**Search over thickness of a film with (010) faces for a chosen electron affinity of MgSiN2 (Pna2_1)**

The question was at which thickness of a film with (010) faces the electron affinity of MgSiN2 (Pna2_1) would be 2.60 eV, with a tolerance of 0.01 eV. It was answered by runs with PBE in VASP. At no setting other than 6.5, 9.7, 13 and 16.2 Å was a run possible.

A first calculation at 13 Å yielded 2.52 eV. The result was too low, and by itself it could not show the direction to take. A run at 16.2 Å followed and gave 2.48 eV. The previous step had gone the wrong way. With the direction reversed, the next run at 6.5 Å gave 2.78 eV. The runs at 6.5 Å and 13 Å enclosed the target. A run at 9.7 Å, lying between them, gave 2.60 eV. With this value inside the tolerance, the search was complete after four runs.

A record of all runs, kept in the order in which they were made, follows.

| thickness (Å) | electron affinity (eV) |
|---|---|
| 13 | 2.52 |
| 16.2 | 2.48 |
| 6.5 | 2.78 |
| 9.7 | 2.60 |